The question was which of 14 crystals that contain magnesium had an effective electron mass of 0.818 mₑ, within 0.030 mₑ. It was answered by r2SCAN calculations in VASP, one candidate after another. The band gap of each candidate was known from earlier calculations and is listed below.

| candidate | structure | band gap (eV) |
|---|---|---|
| MgPbSeS | P3m1 | 1.3 |
| MgCdHg2Te4 | Pmm2 | 0.6 |
| Mg3ZnO4 | P3m1 | 2.7 |
| BaMgZrHfO6 | I-4 | 4.5 |
| MgAg2GeSe4 | I-4 | 1.0 |
| Cs2MgPbBr6 | P4/mmm | 2.5 |
| KMgScN2 | P-4m2 | 1.9 |
| Na3YMgSe4 | P-43m | 2.7 |
| Mg3ZnSe4 | P4/mmm | 0.8 |
| Mg3PbS4 | R3m | 1.8 |
| Y2Mg3Sb4 | P-43m | 1.3 |
| MgSc2Se4 | spinel | 1.5 |
| MgGeO3 | R-3c | 3.2 |
| MgCdSi4Sn2O12 | C2 | 3.7 |

Candidates were chosen using a trend seen in earlier results for crystals that contain magnesium, where a larger band gap mostly came with a larger effective electron mass.

First, MgSc2Se4 was calculated, giving 0.496 mₑ.

This was too low, so a crystal with a larger band gap came next: Na3YMgSe4, with a band gap of 2.7 eV. It gave 0.611 mₑ.

Being too low, this pointed to a crystal with a larger band gap. The choice was MgCdSi4Sn2O12, with 3.7 eV, and it gave 0.819 mₑ.

This crystal met the target of 0.818 mₑ and was therefore the one sought.